Biaxial strain in the (0001) plane required for a target density in Al2PN (P3m1)

For Al2PN (P3m1), the biaxial strain in the (0001) plane is sought at which the density equals 2.752 g/cm³ to within 0.008 g/cm³. The runs are done with r2SCAN in VASP. The available settings are limited to -2, -1, 0, +1 and +2 %.

The run at −2 % comes first and gives 2.837 g/cm³. So far the value was too high. The next setting, 0 %, lies on the side indicated by the fact that stretching a crystal usually lowers its density. Its result was 2.749 g/cm³. This lies within the tolerance of the target, so the search ends.